## Locating a crystal with a set band gap among crystals of four elements

Of 9 crystals of four elements, which reaches a band gap of 0.47 eV, within 0.10 eV? Calculations with r2SCAN+D3(BJ) in GPAW 26.7.0 answer this, one candidate at a time. All calculations used structures relaxed earlier with PBE. For all candidates the mean atomic mass is known and listed below.

```
candidate           mean atomic mass (u)
MgZnAl4O8 (F-43m)                     23
CaCdSn2O6 (R3)                        49
InBAsP (Pmm2)                         58
AlInSbAs (Pmm2)                       85
Ga3InAs3P (Pmm2)                      72
BaGaAgF6 (P312)                       48
GaInAsP (Pmm2)                        73
Ga6BiSbAs4 (P-4m2)                    87
Cu7Ag2Sn2Bi (P3m1)                    92
```

For crystals of four elements, earlier results link a higher mean atomic mass to a smaller band gap in most cases. The choice follows this rule. First candidate: CaCdSn2O6. Its band gap comes out as 2.31 eV. Too high. Next is a crystal with a higher mean atomic mass: GaInAsP, at 73 u. It gives 0.51 eV. The result is within the tolerance. This crystal is the one sought, found after two runs.